**Results of the band gap search over crystals that contain sodium**

The question was which of 11 crystals that contain sodium has a band gap of 0.836 eV, within 0.100 eV. I calculated the band gap one candidate at a time with PBEsol+D3 in GPAW. The table below collects the mean nearest-neighbour distance of the candidates from earlier calculations.

| candidate | structure | mean nearest-neighbour distance (Å) |
|---|---|---|
| CsNa2Bi | Heusler | 3.4887 |
| Na3PS4 | I-43m | 2.3415 |
| NaBeSb | P6_3/mmc | 2.6733 |
| CsNa2Sb | Heusler | 3.4299 |
| CsNa2P | Heusler | 3.2350 |
| Na3AsS4 | I-43m | 2.4327 |
| Na2SiO3 | Cmc2_1 | 1.8484 |
| CsNa2As | Heusler | 3.3015 |
| NaClF2 | R-3m | 1.9625 |
| Na2GeO3 | Cmc2_1 | 1.9350 |
| Na3SbS4 | I-43m | 2.5510 |

For crystals that contain sodium, previous results suggest that the mean nearest-neighbour distance and the band gap mostly move in opposite directions. Candidates with a larger mean nearest-neighbour distance should therefore have a smaller band gap, and I chose on that basis.

1. I started with CsNa2Bi, which gave 0.214 eV.
2. Since the result was too low, I moved to a crystal with a smaller mean nearest-neighbour distance, CsNa2P (3.2350 Å), and got 0.920 eV.

That matches the target of 0.836 eV, so the search among the crystals ended here after two runs.